Identifying a crystal with a required band gap among crystals that contain scandium

This section describes a search among 11 crystals that contain scandium for a band gap of 1.02 eV (tolerance 0.20 eV). Candidates were calculated sequentially with PW91 in GPAW 26.7.0. All calculations used structures that had been relaxed beforehand with PBEsol. The following table gives the known mean atomic mass for every candidate.

| candidate | structure | mean atomic mass (u) |
|---|---|---|
| Sc2GeTe3Se | Imm2 | 89.2 |
| Sc2InN3 | P-3m1 | 41.1 |
| YScSi2O7 | C2 | 27.5 |
| YSc2N3 | P-3m1 | 36.8 |
| Sc2GaInO6 | R3 | 37.0 |
| Sc2NbVAl4Sb4 | C222 | 69.1 |
| Sc2Al2GaInN6 | C2 | 34.4 |
| SrSc2PbO6 | P4/mmm | 48.1 |
| LaScO3 | Pnma | 46.4 |
| Sc2GaInS6 | R3 | 46.7 |
| Sc2CuAgCl8 | P-4 | 45.4 |

Previous results for crystals that contain scandium show a general tendency for the band gap to be smaller when the mean atomic mass is higher, and candidates were chosen with this in mind.

1. The first candidate is Sc2NbVAl4Sb4, for which the band gap comes out at 0.00 eV.
2. Since the result is too low, a candidate with a lower mean atomic mass was selected, namely SrSc2PbO6 (48.1 u), which gives 0.00 eV.
3. Being below the target, this result points to a lower mean atomic mass. Sc2GaInO6, with 37.0 u, was therefore calculated next and gives 3.37 eV.
4. A straight line through the last two results puts the target at a mean atomic mass of about 44.7 u. Of the remaining candidates, Sc2CuAgCl8 comes closest (45.4 u), and it gives 2.11 eV.
5. The last two results, connected by a straight line, point to a mean atomic mass of around 52.7 u. Of those remaining, Sc2GaInS6 lies nearest at 46.7 u and yields 0.97 eV.

This crystal meets the requirement, and no further candidates were examined.